Crystals of four elements screened for a given band gap

We searched 10 crystals of four elements for one with a band gap of 1.737 eV, within 0.200 eV, calculating the band gap of each candidate in turn with TASK in VASP. The geometries came from an earlier relaxation with r2SCAN.

For all candidates, the mean atomic mass was available in advance, as listed in the following table.

<table>
<tr><th>candidate</th><th>mean atomic mass (u)</th></tr>
<tr><td>AlGa4In3N8 (Pm)</td><td>47.6</td></tr>
<tr><td>VMoGe3As (Cm)</td><td>73.3</td></tr>
<tr><td>CaMgC2O6 (R-3)</td><td>18.4</td></tr>
<tr><td>Al4SiSN2 (I-42m)</td><td>24.5</td></tr>
<tr><td>AlGa4In3Sb8 (Pm)</td><td>101.5</td></tr>
<tr><td>Ag2HgSnTe4 (Amm2)</td><td>130.7</td></tr>
<tr><td>Mg2Zn3TeS4 (R3m)</td><td>50.1</td></tr>
<tr><td>HfSnPb2O6 (P4/mmm)</td><td>80.8</td></tr>
<tr><td>MgCdPb2Sb4 (I-4)</td><td>129.8</td></tr>
<tr><td>Ga2InBi2P (P3m1)</td><td>117.2</td></tr>
</table>

For crystals of four elements, earlier results had shown that the mean atomic mass and the band gap mostly moved in opposite directions, with a higher mean atomic mass giving a smaller band gap. We relied on this when choosing.

The first candidate was AlGa4In3Sb8, whose band gap came out at 0.185 eV. That was too low, so a crystal with a lower mean atomic mass came next: VMoGe3As, whose mean atomic mass was 73.3 u. It gave 0.000 eV. With VMoGe3As, the result moved away from the target although the rule of thumb suggested otherwise, so the mean atomic mass was not the only factor at work. The search continued. With the result too low, we chose AlGa4In3N8, whose mean atomic mass of 47.6 u was lower. Its calculation gave 1.728 eV. This was the crystal in question, found after three runs.